We want the strain along [0001] under uniaxial stress at which Al2O3 (R-3c) has a static permittivity of 11.83, to within 0.05, and we find it with PBE calculations in VASP 6.6.1. The possible settings are 0, +1.5, +3 and +4.5 %. Runs at other values are not an option.

We start at +1.5 % and get 11.07.
The value is below the target, and it is not yet clear which way the setting should change. At 0 % the result is 10.79.
Drawing a straight line through the last two results puts the target near +5.6 %. We take +4.5 %, the closest setting on offer, and get 11.80.
That is close enough, and the search ends.